Among 10 crystals that contain silver, we look for one with a Young's modulus of 73.4 GPa within 2.0 GPa. LDA calculations in CP2K handle one candidate after the other. Each candidate already has a volume per atom from earlier calculations. The table collects these values.

| candidate | structure | volume per atom (Å³) |
|---|---|---|
| InAgSe2 | P3m1 | 26.9 |
| YAgO2 | P6_3/mmc | 15.7 |
| Zn2GaAgS4 | I-42m | 19.6 |
| ZnAg | WC type | 15.0 |
| AlGaAg2S4 | I-4 | 20.3 |
| AlAg | P-3m1 | 15.9 |
| ZnCuAgGeS4 | I-4 | 19.0 |
| Ag2HgSnSe4 | I-42m | 26.6 |
| YInAg2S4 | I-4 | 24.1 |
| RbKAlAgF6 | F-43m | 14.1 |

Earlier results for crystals that contain silver show that those with a larger volume per atom mostly have a lower Young's modulus. This guides the choice among the candidates.

1. Ag2HgSnSe4 comes first and gives a Young's modulus of 40.5 GPa.
2. Too low, so we choose AlGaAg2S4, whose volume per atom is smaller at 20.3 Å³. Its result is 62.0 GPa.
3. The last two results, joined by a straight line, point to a volume per atom of about 17.0 Å³. Of the candidates left, AlAg lies closest with 15.9 Å³. It gives 74.7 GPa.

This crystal meets the target, and the search ends.